At which biaxial strain in the (11-20) plane would the density of SiC (P6_3mc) come to 3.199 g/cm³, within 0.010 g/cm³? We answered this with PET-OMat-S runs in UPET. Only the settings -1.2, 0, +1.2 and +2.4 % were accessible to the calculations.

A first run at 0 % gave 3.175 g/cm³.

So far the value had been too low. As stretching a crystal usually lowers its density, the search continued at -1.2 %, where the result was 3.239 g/cm³.

The search ended without a match. -1.2 % and 0 % were adjacent settings whose results bracketed 3.199 g/cm³, yet both fell outside the tolerance. 0 % came closest with 3.175 g/cm³. Linear interpolation put the target at roughly -0.4 %.